**Locating the strain along [0001] under uniaxial stress at which LiInO2 (R-3m) attains a prescribed minimum direct gap**

The question here is at which strain along [0001] under uniaxial stress the minimum direct gap of LiInO2 (R-3m) reaches 2.607 eV, within 0.006 eV, and calculations with PBE in FLEUR are used to answer it. The geometries on which these values rest were obtained earlier by relaxation with PBEsol. Only the settings -1.5, -0.75, 0, +0.75 and +1.5 % are open to calculation, which means that the value in question has to be located within this fixed set.

The first run, at 0 %, gives 2.585 eV.

As the result is too low and one run is not enough to tell the direction, we try -1.5 % next, which gives 2.641 eV.

The last two runs, joined by a straight line, suggest that the target is reached at about -0.59 %. We therefore take -0.75 %, the nearest setting, and obtain 2.611 eV.

The result falls within the tolerance of the target, and the search is complete after three runs.